The aim is to find the pressure at which the lattice parameter c of TiCo2Mo2Si3 (Cmcm) reaches 12.0959 Å, within 0.0050 Å, using PBE calculations in GPAW. Runs are possible only at the following settings: 0, 2, 4 and 6 GPa.

A first run at 2 GPa comes out at 12.1279 Å.

At present the value is too high. Physics tells us that pressure usually shortens the lattice parameters, so 4 GPa comes next. Its result is 12.0946 Å. Being within the tolerance, this result concludes the search.